### TiAlSb2O6 (Pmm2): adjusting the pressure to obtain a set lattice parameter c

I wanted to know at which pressure the lattice parameter c of TiAlSb2O6 (Pmm2) would come to 4.47 Å, within 0.02 Å. This was worked out with PET-OMat-S calculations in UPET 0.3.1. For this question, the available settings were 0, 2.5, 5 and 7.5 GPa, and each run used one of these values.

The first run, at 0 GPa, gave 4.64 Å. At this point the value was too high. From physics, pressure usually shortens the lattice parameters. Following this, 5 GPa was run next and gave 4.43 Å. The target lay between the results at 0 GPa and 5 GPa, so the next run was at 2.5 GPa, between the two. It gave 4.53 Å. The results for 2.5 GPa and 5 GPa, two neighbouring settings, bracketed 4.47 Å, but neither was close enough. The search therefore ended without a match. 5 GPa was the closest, giving 4.43 Å, and a straight line between the two points crossed the target near 4.0 GPa.